## TiPt8 (I4/mmm): lattice parameter a against share of Pt replaced by Ni

At which share of Pt replaced by Ni does TiPt8 (I4/mmm) have a lattice parameter a of 8.361 Å, within 0.003 Å? To be answered by PET-OMat-S calculations in UPET. Runs are available only at 0, 4.17, 6.25 and 12.5 %.

First run at 12.5 % gives 8.329 Å. Result of the first run is below the target. That run already sat at the limit of the range, so the search can only move one way. 4.17 % gives 8.369 Å.

A line through the last two results gives about 5.8 %. Nearest setting is 6.25 %, result 8.360 Å. That meets the tolerance. No further runs needed.

The runs so far are listed below in chronological order.

| share replaced (%) | a (Å) |
|---|---|
| 12.5 | 8.329 |
| 4.17 | 8.369 |
| 6.25 | 8.360 |